We searched 9 crystals that contain lead for a band gap of 4.5 eV within 0.1 eV, running HSE06@PBE in GPAW 26.7.0 on one candidate at a time. The structures had been relaxed beforehand with PBE.

Below is the mean atomic mass of each candidate, which was known before the search.

```
candidate	structure	mean atomic mass (u)
ZnCd2PbSe4	P3m1	101.66
GePb5Se2S4	C2/m	116.23
Cs4CaSn2PbBr12	I4/mmm	98.76
SiPbO3	cubic perovskite	56.66
MgMoPb2O6	Fm-3m	63.06
HfAl2PbO6	Imm2	53.56
GePbO2	Cmc2_1	77.96
ZnCdSnPb2Se5	Cm	110.58
Ta2PbO6	R3	73.90
```

The choice was guided by earlier results for crystals that contain lead: a higher mean atomic mass mostly went with a smaller band gap.

First, SiPbO3 was calculated and gave 2.5 eV. The value fell short of the target, so we moved to a lower mean atomic mass and took HfAl2PbO6 (53.56 u), which gave 4.5 eV. The target of 4.5 eV was met by HfAl2PbO6, which gave 4.5 eV.